Search for the share of Si replaced by C that yields a target mean nearest-neighbour distance in Si3Ge4Sn3 (R3m)

For Si3Ge4Sn3 (R3m), the share of Si replaced by C yielding a mean nearest-neighbour distance of 2.40 Å to within 0.02 Å is sought. LDA calculations with CP2K 2026.2 are used for this purpose. The search was confined to the discrete settings 0, 16.7, 50, 83.3 and 100 %.

An initial run at 100 % yields 2.15 Å. The value from the first run at an extreme setting was found to be too low, which left settings on one side only. 50 % was taken next and gave 2.26 Å. Since the target has not yet been reached, the setting is moved further in the same direction to 0 %, where 2.47 Å is obtained. A straight line through the last two runs reaches the target at about 17 %. The nearest available setting, 16.7 %, gives 2.39 Å. With this value, the target of 2.40 Å is reached within the tolerance after four runs, and the search was stopped.